For Al2SbAs (P3m1), we look for the biaxial strain in the (0001) plane that brings the minimum direct gap to 1.194 eV, allowing a tolerance of 0.006 eV. Each run is an HSE06@PBE calculation in GPAW 26.7.0. The crystal structures used here had been relaxed beforehand with r2SCAN. The settings open to us are limited to -3, -2, -1 and 0 %, so only these can be considered.

The first run, at 0 %, gives 1.068 eV. Since the first run sat at an extreme setting and gave too low a value, only one direction is left to search. The next run used −2 %. It gave 1.175 eV. The last step went the right way but not far enough, so we go further, to −3 %. This gives 1.192 eV. That lies close enough to the target of 1.194 eV, and the search is complete after three runs.